Finding the strain along [0001] under uniaxial stress that gives Ti2CN (P3m1) the wanted volume per atom

The goal is to find the strain along [0001] under uniaxial stress at which the volume per atom for Ti2CN (P3m1) comes to 9.844 Å³, within 0.010 Å³. I ran PBE calculations in Quantum ESPRESSO 7.5 at several settings. The calculations can only be done at -2.4, -1.2, 0, +1.2 and +2.4 %. Any answer has to come from that set.

I started at 0 % and got 9.870 Å³. The value so far is too high. Since stretching a crystal usually gives it more volume, the next setting to try is -2.4 %, which gave 9.737 Å³. The results at -2.4 % and 0 % bracket the target. Running at -1.2 %, between the two, gives 9.803 Å³. No setting hits the target here. -1.2 % and 0 % are neighbours, and 9.844 Å³ lies between their results, but neither lands within the tolerance. The closest is 0 %, with 9.870 Å³. A straight line between the two results reaches 9.844 Å³ at about -0.5 %.